Target: a density of 5.53 g/cm³ within 0.20 g/cm³, among 12 crystals that contain antimony. Each candidate was calculated individually with r2SCAN using VASP 6.6.1. Each candidate is listed below with its mean atomic mass, which was available before the search.

| candidate | mean atomic mass (u) |
|---|---|
| In4Sb3As (P-4m2) | 112.4 |
| InSb (P6_3/mmc) | 118.3 |
| Rb2LiSbF6 (Fm-3m) | 41.4 |
| InSb3 (Cu3Au type) | 120.0 |
| Ga3Sb2P (Imm2) | 80.6 |
| GeSb4Te7 (P-3m1) | 121.1 |
| In4Bi3Sb (P-4m2) | 151.0 |
| Sb2S3 (Pnma) | 67.9 |
| HgSb (WC type) | 161.2 |
| In3SbAs2 (P3m1) | 102.7 |
| Si3Sb (Cu3Au type) | 51.5 |
| MoSb (rock salt) | 108.9 |

For crystals that contain antimony, earlier results indicate that the density tends to be higher when the mean atomic mass is higher. This was used to select the next candidate.

The first candidate is Ga3Sb2P, with a density of 5.21 g/cm³. The value lies below the target. In3SbAs2, whose mean atomic mass is higher at 102.7 u, was calculated next and gives 5.54 g/cm³. With this result within the tolerance, the search is complete. It required two runs.